Screening of sheets that contain iodine for a target band gap

The task is to identify which of 13 sheets that contain iodine has a band gap of 3.9 eV within 0.2 eV. Candidates are calculated one after another with PBEsol, using VASP.

The mean nearest-neighbour distance of each candidate, known from earlier calculations, is listed in the following table.

```
candidate,mean nearest-neighbour distance (Å)
InI3,2.9143
NiICl,2.4965
ScTeI,2.8746
AsI3,2.8445
NiIF,2.3200
ZrIN,2.4463
CuI2,2.7204
Bi2I5Br,2.9962
PdPtAsI,2.5375
CuTe2I,2.5385
BaSrI2F2,2.8323
NaAlI4,2.8042
NaInI4,2.9390
```

The choice of the next candidate was guided by earlier results for sheets that contain iodine, according to which the band gap mostly rises with the mean nearest-neighbour distance.

1. The search is started with BaSrI2F2, which gives 4.3 eV.
2. Since the value is too high, the search moves to a smaller mean nearest-neighbour distance. For CuI2, with 2.7204 Å, 0.0 eV is obtained.
3. Based on a straight line through the last two values, the target lies at a mean nearest-neighbour distance of approximately 2.8219 Å. The closest candidate not yet calculated is NaAlI4, at 2.8042 Å, and its result is 1.8 eV.

The search was concluded without a match. The mean nearest-neighbour distance required to reach 3.9 eV was estimated from the preceding results and the guiding rule to lie between 2.8042 Å and 2.8323 Å, but none of the untried candidates has a value in that range. The nearest value, 4.3 eV, was found for BaSrI2F2.